Search among crystals that contain hydrogen for a chosen band gap

Which of 9 crystals that contain hydrogen has a band gap of 5.68 eV, within 0.20 eV? The band gap is calculated for one candidate at a time with G0W0@PBE in VASP. Before these calculations, each structure had been relaxed with r2SCAN.

The mean atomic mass is available for all candidates before the search. The list follows.

```
candidate           mean atomic mass (u)
Ca2AsH3O6 (P-62m)                  21.17
CaCdH2Cl2O2 (P3m1)                 32.18
TaHO2 (P4/mmm)                     53.49
Ba2H3NO6 (P-62m)                   32.31
SrGaSiH (P3m1)                     46.61
MgH2 (Pbcn)                         8.77
GaHO2 (Pnnm)                       25.68
MgInBiH6 (P3m1)                    39.35
CdHClO (P6_3mc)                    41.22
```

Earlier results for crystals that contain hydrogen show that a higher mean atomic mass mostly goes with a smaller band gap. This guides the choice of candidates. The first run is for SrGaSiH. Its band gap is 0.93 eV. This is too low. A crystal with a lower mean atomic mass is next: MgH2, with 8.77 u. It gives 5.66 eV. The crystal meets the target. No further candidates are needed.